The question is which pressure brings the volume per atom of HgTe (zinc blende) to 33.8 Å³, within 0.2 Å³. Calculations with optB88-vdW in SIESTA answer it. The set of possible settings is limited to 0, 2, 4 and 8 GPa.

The first run, at 0 GPa, gives 35.1 Å³. So far the result is too high. Since pressure lowers the volume per atom, the next setting is 4 GPa. It gave 32.8 Å³. Fitting a straight line to the last two points puts the target at about 2.3 GPa. The run at 2 GPa, the nearest option, gives 33.9 Å³. This is close enough to 33.8 Å³. The search is complete.